### Search of crystals that contain indium for a set value of density of states near the Fermi level

The aim is to find which of 11 crystals that contain indium has a density of states near the Fermi level of 0.614 states/eV per atom, to within 0.010 states/eV per atom. The density of states near the Fermi level is calculated with PBEsol in Quantum ESPRESSO, one candidate at a time. Earlier calculations provide the mean nearest-neighbour distance of every candidate, as listed in the following table.

```json
[
  {"candidate": "LiIn2Ir (Heusler)", "mean nearest-neighbour distance (Å)": 2.7873},
  {"candidate": "InAu (R-3m)", "mean nearest-neighbour distance (Å)": 2.8208},
  {"candidate": "Na2InPb (F-43m)", "mean nearest-neighbour distance (Å)": 3.2642},
  {"candidate": "InCuH2O2 (C2)", "mean nearest-neighbour distance (Å)": 1.3724},
  {"candidate": "MgIn2GeO6 (P4/mmm)", "mean nearest-neighbour distance (Å)": 1.9805},
  {"candidate": "InHgO (P4/mmm)", "mean nearest-neighbour distance (Å)": 2.4158},
  {"candidate": "Al2In (CdI2 type)", "mean nearest-neighbour distance (Å)": 2.9005},
  {"candidate": "ZnIn2Pd (Pmm2)", "mean nearest-neighbour distance (Å)": 2.7558},
  {"candidate": "Ga3InAsN3 (P3m1)", "mean nearest-neighbour distance (Å)": 2.0413},
  {"candidate": "In3AgO2 (R-3m)", "mean nearest-neighbour distance (Å)": 2.1334},
  {"candidate": "InCuPt2 (P4/mmm)", "mean nearest-neighbour distance (Å)": 2.7488}
]
```

Earlier results for crystals that contain indium show that those with a larger mean nearest-neighbour distance mostly have a higher density of states near the Fermi level. This trend, which holds for crystals that contain indium, guides the choice of candidates.

The first candidate is InHgO, with a density of states near the Fermi level of 0.400 states/eV per atom. That falls short, so the next candidate is Na2InPb, with a larger mean nearest-neighbour distance of 3.2642 Å. The calculation gives 0.621 states/eV per atom. The crystal sought has therefore been found, after two runs.